**Finding the pressure that gives InBN2 (R3m) the lattice parameter c I want**

The question is at which pressure the lattice parameter c of InBN2 (R3m) reaches 15.411 Å, within 0.010 Å, and PBEsol calculations in GPAW are used to find it. The calculations can only be done at 0, 2.5, 5 and 10 GPa, not at values in between.

At 10 GPa, the first result is 15.393 Å. At this point the result is too low. We know that pressure usually shortens the lattice parameters, so the search moves to 2.5 GPa, and that run gives 15.471 Å. The target lies between the results at 2.5 GPa and 10 GPa, so the next run is at 5 GPa, in between, and it gives 15.444 Å. The target of 15.411 Å lies between the results for 5 GPa and 10 GPa, which are neighbouring settings, but neither result is within the tolerance. The closest is 10 GPa at 15.393 Å, and a straight line between the two results would reach the target at about 8.2 GPa.

The table below lists every run from the steps above, in the order they were carried out.

<table>
<tr><th>pressure (GPa)</th><th>c (Å)</th></tr>
<tr><td>10</td><td>15.393</td></tr>
<tr><td>2.5</td><td>15.471</td></tr>
<tr><td>5</td><td>15.444</td></tr>
</table>